For AuSn (NiAs type), the in-plane stress depends on the biaxial strain in the (0001) plane. Using r2SCAN+D3(BJ) in VASP, we search for the biaxial strain in the (0001) plane that gives 2.936 GPa, within 0.400 GPa. Consider only -2.4, -1.2, +1.2 and +2.4 %, since runs at any other setting are not possible here.

Start with +1.2 %. The result is 2.030 GPa. The current result is too low. It is known that more stretching needs more tensile stress. The search therefore moves to +2.4 %, which gives 3.825 GPa. No available setting meets the tolerance. The target 2.936 GPa falls between the results for +1.2 % and +2.4 %, which are adjacent settings. The closest result is 3.825 GPa, at +2.4 %. A straight line between the two results gives about +1.8 % for the target.